Which thickness of a hydrogen-capped film with (11-20) faces gives Si (P6_3/mmc) the wanted band gap

The aim is to find the thickness of a hydrogen-capped film with (11-20) faces at which Si (P6_3/mmc) has a band gap of 0.97 eV, to within 0.10 eV. Calculations use PBE in GPAW with local orbitals. Before these calculations, all structures were relaxed with a different method, PBEsol. Only the settings 3.8, 7.7, 11.5 and 15.3 Å can be computed, and the search is restricted to them.

A first run at 7.7 Å yields 1.82 eV. The first value is too high, and one point gives no direction. The run at 3.8 Å returns 3.29 eV. Reversing direction, the run at 15.3 Å returns 1.01 eV. The result is close enough to 0.97 eV, and no further runs are needed.